# Search among crystals that contain iodine for a target formation energy

The formation energy of 13 crystals that contain iodine is calculated one candidate at a time, with PBEsol+D3 in SIESTA, until one reaches −1.983 eV/atom within 0.050 eV/atom. Values of the mean nearest-neighbour distance, taken from earlier calculations, are listed for all candidates.

| candidate | mean nearest-neighbour distance (Å) |
|---|---|
| CdPbI4 (P3m1) | 3.09 |
| Na2Li2I2O (I4/mmm) | 2.28 |
| Ca2AsI (R-3m) | 2.97 |
| BaIF (P4/nmm) | 2.95 |
| SnH5CI2BrN2 (Pm) | 1.65 |
| LiAsI4 (C2/m) | 2.88 |
| SnH5CIBr2N2 (Pm) | 1.61 |
| MgZnI4 (P2/m) | 2.85 |
| Li6HS2I (C2) | 2.17 |
| NaIO4 (I4_1/a) | 1.95 |
| Ca2MgHgI2N2 (Cmm2) | 2.33 |
| LiIO4 (I4_1/a) | 1.91 |
| RbI (CsCl type) | 3.77 |

The choice is guided by earlier results for crystals that contain iodine: a larger mean nearest-neighbour distance usually comes with a lower formation energy.

The search starts with Na2Li2I2O, which gives −1.644 eV/atom.

This is too high, so the next candidate has a larger mean nearest-neighbour distance: Ca2MgHgI2N2, with 2.33 Å. It gives −0.937 eV/atom.

The rule of thumb fails for Ca2MgHgI2N2, whose result lies further from the target. The mean nearest-neighbour distance is not the only factor. Since the value is above the target, we turn to Ca2AsI, with a larger mean nearest-neighbour distance of 2.97 Å. It returns −1.726 eV/atom.

Drawing a straight line through the two most recent results points to a mean nearest-neighbour distance of roughly 3.18 Å. Among the candidates left, CdPbI4 lies closest, at 3.09 Å, and its calculation returned −1.029 eV/atom.

CdPbI4 gives a result further from the target, contrary to the rule of thumb. So more than mean nearest-neighbour distance matters. Since the value exceeds the target, the next candidate should have a larger mean nearest-neighbour distance. This is RbI, at 3.77 Å, which yields −1.954 eV/atom.

This is within the tolerance, and the search stops at this crystal after five runs.